Choosing the biaxial strain in the plane normal to [111] for a desired volume per atom in NaCl (rock salt)

At which biaxial strain in the plane normal to [111] does the volume per atom of NaCl (rock salt) come to 21.64 Å³, within 0.04 Å³? This is determined here with PBEsol calculations carried out in the unnamed code. Only the settings -2.5, -2.08, -1.67, -1.25, -0.83, -0.42, 0, +0.42, +0.83, +1.25, +1.67, +2.08 and +2.5 % are available for the runs.

At 0 %, the first run gives a value of 21.97 Å³.
Stretching a crystal usually gives it more volume, as is known from physics. With the current value too high, this fixes the side on which the next setting lies, and −0.83 % was therefore run. Its result was 21.76 Å³.
The last two runs define a straight line that crosses the target at about −1.30 %. Of the available settings, −1.25 % is closest, and it yields 21.65 Å³.
This is close enough to the target to end the search, which took three runs in total.